The task is to identify, among 10 films with (100) faces, one with an ionisation energy of 8.563 eV within 0.100 eV. Calculations with HSE06@PBE in GPAW are carried out for one candidate at a time. All calculations start from structures that had previously been relaxed with r2SCAN. The table below records the band gap of the candidates, taken from earlier calculations.

| candidate | crystal structure | film | band gap (eV) |
|---|---|---|---|
| Cs2S3(100) | Cmc2_1 | 7.6 Å | 2.7 |
| InCl(100) | Cmcm | 4.3 Å | 3.3 |
| ZrHfO4(100) | Cmmm | 13.7 Å | 5.6 |
| BeCdSn2P4(100) | I-4 | 5.7 Å | 1.5 |
| Zn2CdSeS2(100) | I-4m2 | 7.9 Å | 2.8 |
| AlGa4P5(100) | Imm2 | 5.8 Å | 1.1 |
| GaB2N3(100) | Imm2 | 4.1 Å | 2.3 |
| AlGa2Sb2As(100) | Imm2 | 8.6 Å | 1.1 |
| RbAuI3(100) | C2/m | 17.6 Å | 1.1 |
| SiO2(100) | I4_1/amd | 7.0 Å | 6.4 |

Earlier results for films with (100) faces show that those with a larger band gap mostly have a higher ionisation energy, and this guides the choice of candidates.

The first candidate is RbAuI3(100), whose ionisation energy comes out as 5.562 eV. The last result is too low, so a crystal with a larger band gap was taken next: ZrHfO4(100), with a band gap of 5.6 eV. It gave 8.581 eV. The result matches the target of 8.563 eV, so this is the crystal that was looked for.